Among 14 crystals that contain hydrogen, we are looking for one whose volume per atom is 23.42 Å³, to within 1.00 Å³. Each candidate is calculated in turn with r2SCAN in VASP 6.6.1. For every candidate, the mean atomic mass is known in advance and listed below.

| candidate | structure | mean atomic mass (u) |
|---|---|---|
| NaBH4 | P-42_1c | 6.3 |
| Rb3H | P-3m1 | 64.4 |
| CsH | P6_3/mmc | 67.0 |
| H3F2 | P1 | 8.2 |
| CsH | I4mm | 67.0 |
| BaHCl | P4/nmm | 57.9 |
| Ba2H | I4/mmm | 91.9 |
| HBr | Cmc2_1 | 40.5 |
| NaH | rock salt | 12.0 |
| CsH | I4/mmm | 67.0 |
| NaHF2 | R-3m | 15.5 |
| PbHNO4 | P1 | 40.9 |
| NaH | I4/mmm | 12.0 |
| AlH3 | Fd-3m | 7.5 |

Earlier results for crystals that contain hydrogen show that those with a higher mean atomic mass mostly have a larger volume per atom as well. We use this to guide the choice among the candidates. Starting with NaH (I4/mmm), we find a volume per atom of 13.77 Å³. Too low. The next candidate should have a higher mean atomic mass, so we pick HBr, with 40.5 u, and get 23.99 Å³. That makes this crystal the one we wanted, and the search is done.